The task is to identify, among 16 crystals that contain boron, a crystal whose effective hole mass equals 0.716 mₑ within 0.080 mₑ. Calculations are performed with PBE in VASP 6.6.1 for one candidate at a time.

The table below gives, for each candidate, the band gap obtained in earlier calculations.

```
candidate          band gap (eV)
NaMgBO3 (C2/c)             3.611
YScBN3 (C2/m)              0.390
Cs2GaBSe6 (P2_1)           1.673
LuScB2O6 (R-3)             4.379
PbBIF4 (F-43m)             2.544
KBe2BCl2O3 (R32)           5.673
Al3GaB2AsP5 (Cm)           0.757
Al2In3BP6 (Cm)             0.563
YAl2BN4 (P3m1)             1.948
Al5BN6 (P3m1)              4.010
AlB3N4 (P3m1)              3.628
B5Sb3As2 (R3m)             0.677
RbMg2BO3F2 (R32)           4.402
BN (wurtzite)              5.211
AlBP2 (Pm)                 0.660
Al6GaBAs8 (P-42m)          0.728
```

In earlier results for crystals that contain boron, those with a larger band gap have mostly shown a larger effective hole mass too, and the selection of candidates relies on this. We begin with AlBP2, and the calculation gives 0.364 mₑ. Because the last result is too low, we move to YAl2BN4, whose band gap of 1.948 eV is larger. The calculation yields 0.693 mₑ. Since the value falls inside the tolerance, the search ends here with this crystal as the one sought.